### Screening crystals that contain carbon for a target elastic constant C11

We look for a crystal among 11 crystals that contain carbon whose elastic constant C11 is 487 GPa, to within 10 GPa. Each candidate is calculated in turn with PET-OMat-S, using UPET.

The table below gives the formation energy of the candidates, as obtained in earlier calculations.

<table>
<tr><th>candidate</th><th>formation energy (eV/atom)</th></tr>
<tr><td>Ge2Sn5C3 (R3m)</td><td>0.63</td></tr>
<tr><td>ScVInC (P-6m2)</td><td>−0.46</td></tr>
<tr><td>HfNbMo2C2 (P3m1)</td><td>−0.39</td></tr>
<tr><td>TiMoC (I-4m2)</td><td>−0.41</td></tr>
<tr><td>TiVWC2 (R3m)</td><td>−0.49</td></tr>
<tr><td>Ta2W4CN5 (P3m1)</td><td>−0.42</td></tr>
<tr><td>Ga5C3N (P6_3mc)</td><td>0.32</td></tr>
<tr><td>Ti5C2N3 (P-6m2)</td><td>−0.95</td></tr>
<tr><td>Si7Ge2C (R3m)</td><td>0.21</td></tr>
<tr><td>HfTaVC3 (P3m1)</td><td>−0.69</td></tr>
<tr><td>HfVMoC2 (R3m)</td><td>−0.47</td></tr>
</table>

In earlier results for crystals that contain carbon, crystals with a higher formation energy were mostly found to have a lower elastic constant C11. This is taken into account when selecting the next candidate. We start with ScVInC, which gives 199 GPa. This is too low, so a crystal with a lower formation energy is next: HfTaVC3, whose formation energy is −0.69 eV/atom. It gives 502 GPa. That is above the target, so we choose TiVWC2, whose formation energy of −0.49 eV/atom is higher. It gives 437 GPa. The search ends here without a match. Based on the results so far and the rule that guided the search, the wanted crystal should have a formation energy between −0.69 eV/atom and −0.49 eV/atom, but none of the untried candidates falls in that range. The closest result came from HfTaVC3, at 502 GPa.